## CoSi2 (fluorite): finding the strain along [111] under uniaxial stress for a given Fermi velocity

We seek the strain along [111] under uniaxial stress at which CoSi2 (fluorite) has a Fermi velocity of 7.472 ×10⁵ m/s (tolerance 0.010 ×10⁵ m/s). The Fermi velocity is calculated with PBEsol, using VASP 6.6.1. The runs are restricted to -3, -2, -1 and 0 %, and no other settings are available.

A first calculation at -3 % yields 7.436 ×10⁵ m/s. Since the first run was already at an end of the range and came out too low, all remaining settings lie on one side. -1 % is next and gives 7.536 ×10⁵ m/s. A straight line through the last two runs reaches the target at about -2.3 %. The nearest available setting is -2 %, which gives 7.493 ×10⁵ m/s. So no available setting reaches 7.472 ×10⁵ m/s within the tolerance: -3 % and -2 % are neighbours whose results lie on either side of it. We settle on -2 %, the closer of the two, with 7.493 ×10⁵ m/s. By linear interpolation the target corresponds to about -2.4 %.

The table below lists every run described above, in the order in which it was carried out.

| strain (%) | mean Fermi velocity (×10⁵ m/s) |
|---|---|
| -3 | 7.436 |
| -1 | 7.536 |
| -2 | 7.493 |